Question: which of 11 crystals of space group Cm has a minimum direct gap of 2.47 eV, within 0.20 eV? The minimum direct gap is calculated with WC in SIESTA, one candidate at a time. Structures were relaxed with PBEsol before these calculations. For every candidate, the mean atomic mass is already known. It is listed below.

```
candidate    mean atomic mass (u)
HfTi3O8                      37.5
BiSbTe2Se2                  124.0
Ba3TiAl2O8                   45.8
Mg2GeSnO6                    33.6
Y2SiGeO7                     35.5
In2SiGeO7                    40.2
CdGe2SnN4                    54.1
Mg4Pb4SeS7                   76.8
Sc2SiGeO7                    27.5
Ge2Bi2Te4Se                 128.1
AlGaIn2O6                    42.2
```

For crystals of space group Cm, earlier results indicate that the minimum direct gap is mostly smaller where the mean atomic mass is higher. The search uses this to decide which candidate to try. First candidate: CdGe2SnN4, with 0.60 eV. Too low, so the search moves to a lower mean atomic mass. Sc2SiGeO7 has 27.5 u and gives 4.55 eV. A straight line through the last two results puts the target at a mean atomic mass of about 41.5 u. Of the candidates left, AlGaIn2O6 comes nearest, with 42.2 u. It gives 1.83 eV. The last two results, joined by a straight line, point to a mean atomic mass of about 38.7 u. HfTi3O8, at 37.5 u, is the closest left. It gives 2.98 eV. This is too high. The next candidate is In2SiGeO7, whose mean atomic mass is higher, at 40.2 u. It gives 2.37 eV. That matches 2.47 eV. Search done after five runs.